The task was to identify which of 12 crystals of three elements has a maximum zone-centre phonon frequency without LO shift of 286.5 cm⁻¹ within 20.0 cm⁻¹. The maximum zone-centre phonon frequency without LO shift was computed successively for individual candidates with MACE-MPA-0 in MACE. As a starting point, the table below lists the mean nearest-neighbour distance of each candidate as obtained in earlier calculations.

| candidate | structure | mean nearest-neighbour distance (Å) |
|---|---|---|
| YAl3O6 | Pm | 1.8609 |
| CsLiTe2 | P6_3/mmc | 3.1568 |
| AlInO3 | Cm | 1.9167 |
| In2AgAu2 | P-3m1 | 2.8315 |
| Ga5Sb4P | Imm2 | 2.5610 |
| ScInN2 | P4/nmm | 2.2438 |
| ZrSiO4 | C2/m | 1.7646 |
| Hf4TaC5 | I4/mmm | 2.2792 |
| TiWSi2 | P-6m2 | 2.6058 |
| V3PbO8 | Cmmm | 1.9381 |
| Zr5Bi3As | P6_3/mcm | 2.9005 |
| Ti2CuPd | Pmm2 | 2.7137 |

Earlier results for crystals of three elements show that those with a larger mean nearest-neighbour distance mostly have a lower maximum zone-centre phonon frequency without LO shift. This trend was used to guide the choice among the candidates. The search started with V3PbO8, whose maximum zone-centre phonon frequency without LO shift comes out as 714.3 cm⁻¹. With the value above the target, the search moved to TiWSi2, a crystal with a larger mean nearest-neighbour distance (2.6058 Å), which gives 231.3 cm⁻¹. Linear estimation from the two most recent results points to a mean nearest-neighbour distance of about 2.5295 Å. Among the remaining crystals, Ga5Sb4P, with 2.5610 Å, is closest and gave 329.9 cm⁻¹. The search concluded without a match. On the basis of the results obtained and the rule that guided the selection, the desired crystal should have a mean nearest-neighbour distance between 2.5610 Å and 2.6058 Å, but none of the untried candidates falls within this interval. The closest result was that of Ga5Sb4P, at 329.9 cm⁻¹.